# The change in volume per atom of Cs2TiCu2Se4 (P4_2/mcm) as a function of the pressure

The aim here is to find the pressure at which Cs2TiCu2Se4 (P4_2/mcm) has a change in volume per atom of -3.9 %, to within 0.2 %, using PBEsol in SIESTA. We can run calculations at 0.5, 1, 1.5 and 2 GPa, and at no other settings.

The search begins at 2 GPa, with a result of -5.2 %. Next came 1.5 GPa, which gave -4.0 %. It was chosen because the first run, made at the outermost setting, had produced a value that was too low, leaving only the settings on one side. This is close enough to the target of -3.9 %, within the tolerance, and the search ends after two runs.